Candidates from crystals that contain yttrium for a required formation energy

Which of 17 crystals that contain yttrium has a formation energy of −3.286 eV/atom, within 0.100 eV/atom? The formation energy is calculated with PBEsol in VASP, one candidate at a time. Previously calculated mean nearest-neighbour distance per candidate:

```
candidate,structure,mean nearest-neighbour distance (Å)
YTlTe2,R-3m,3.1436
YSc3In2N6,Amm2,2.2384
YInNi2O6,R3,1.9696
Y2Al3GaN6,Cm,1.9528
YPb3S4,Pm-3m,2.9075
LuY3Mg2,C2,3.3398
KYMgH6,P3m1,2.0227
Y4Bi3As,Pm-3m,3.0635
Y2MgC2,P-6m2,2.3110
Y2Sc2InN5,R3m,2.3138
LaY2Sc3O9,Cm,2.1249
YTaSi2O8,I-4,1.7409
Y2Sc3InN6,Cm,2.2662
CsRbYTlCl6,F-43m,2.9133
LaYSc2O6,Fm-3m,2.1671
LuYGa2O6,Imm2,2.0105
YAlGaBiO6,R3,1.9965
```

Earlier results for crystals that contain yttrium show that those with a larger mean nearest-neighbour distance mostly have a higher formation energy. Used this to choose the next candidate.

Started with LaY2Sc3O9. Its formation energy comes out at −3.544 eV/atom. The value is too low, so the next pick has a larger mean nearest-neighbour distance. YSc3In2N6, with 2.2384 Å, gives −1.246 eV/atom. The last two results, joined by a straight line, meet the target at a mean nearest-neighbour distance of about 2.1376 Å. Of the remaining crystals, LaYSc2O6 (2.1671 Å) is closest. It gives −3.307 eV/atom. Match found: this is the crystal that was looked for. Search closed.